Search over pressure for a target volume per atom of TiN (rock salt)

At which pressure does TiN (rock salt) reach a volume per atom of 9.043 Å³, within 0.008 Å³? This is determined by calculations with GFN1-xTB in tblite. The data set contains runs at 0, 1.5, 3 and 4.5 GPa and at no other settings.

The search starts at 4.5 GPa, which gives 8.999 Å³.
The current value is too low. Since pressure lowers the volume per atom, the next setting is 1.5 GPa, which gives 9.108 Å³.
The last two runs, joined by a straight line, give an estimate of 3.3 GPa. At 3 GPa, the nearest setting available, the result is 9.047 Å³.
That lies within the tolerance, so no further runs are made.

Each run is given below, in the sequence in which it was carried out.

| pressure (GPa) | volume per atom (Å³) |
|---|---|
| 4.5 | 8.999 |
| 1.5 | 9.108 |
| 3 | 9.047 |